Target: a density of 2.166 g/cm³, within 0.090 g/cm³. Candidates: 10 crystals of space group I-42d that contain oxygen. Method: PET-OMat-S in UPET, one candidate per run. The candidates and their known mean atomic masses:

| candidate | mean atomic mass (u) |
|---|---|
| MgZnO2 | 30 |
| KNiO2 | 32 |
| Zn2SiO4 | 32 |
| SiO2 | 20 |
| KCoO2 | 33 |
| KMnO2 | 32 |
| Mg2SiO4 | 20 |
| GaAgO2 | 52 |
| Cd2SiO4 | 45 |
| Al2CO | 20 |

Previous results on crystals of space group I-42d that contain oxygen indicate that the density is mostly higher when the mean atomic mass is higher. This trend directs the search.

The search starts with KMnO2, which gives 3.287 g/cm³.

Above target, so the next candidate is SiO2, with a lower mean atomic mass of 20 u. It gives 2.135 g/cm³.

The crystal meets the criterion, so no further candidate is needed. Total: two runs.